**Search among crystals that contain barium for a target formation energy**

The question is which of 9 crystals that contain barium has a formation energy equal to -2.23 eV/atom to within 0.08 eV/atom. Candidates are calculated one after another with MACE-MPA-0, using MACE. Earlier calculations give the following values of mean nearest-neighbour distance for the candidates.

```
candidate	structure	mean nearest-neighbour distance (Å)
BaPbO2	R-3m	2.3118
Ba3MgSn4O12	Pmm2	2.1644
Ba4As2O	I4/mmm	2.9348
BaCa2As2	Cmc2_1	3.0250
Ba2SrZr3O9	Pmm2	2.2620
Ba3Sc2HfO9	P-3m1	2.2691
Ba3Zr3In2C2	P-4m2	2.6691
Ba2SrRuO6	R-3	2.1567
BaSn2PbO6	Pmm2	2.2038
```

Selection rule, valid for crystals that contain barium: a larger mean nearest-neighbour distance mostly indicates a higher formation energy, according to earlier results. Starting with BaPbO2, the calculation yields a formation energy of -1.56 eV/atom. Since the value exceeds the target, the search moves to a smaller mean nearest-neighbour distance. Ba3MgSn4O12, at 2.1644 Å, gives -2.21 eV/atom. The value lies within the tolerance around the target of -2.23 eV/atom, so this crystal is the one sought.